Finding the share of Si replaced by C that gives Si (diamond) the mean nearest-neighbour distance we want

We want the share of Si replaced by C at which the mean nearest-neighbour distance of Si (diamond) reaches 2.35 Å, within 0.04 Å, and we find it with Tersoff calculations in LAMMPS 22 Jul 2025. Here the calculations cover 0, 12.5, 62.5, 87.5 and 100 % and no other settings.

Our first try is at 62.5 %, and it comes out at 1.75 Å.
We need a higher value but can't tell the direction from one run, so we check 87.5 %. It gives 1.62 Å.
The last step takes us further off, so we switch sides and run 12.5 %. It gives 2.08 Å.
We move in the right direction, just not far enough. Next comes 0 %, and it gives 2.35 Å.
We now hit 2.35 Å within the tolerance, which finishes the search after four runs.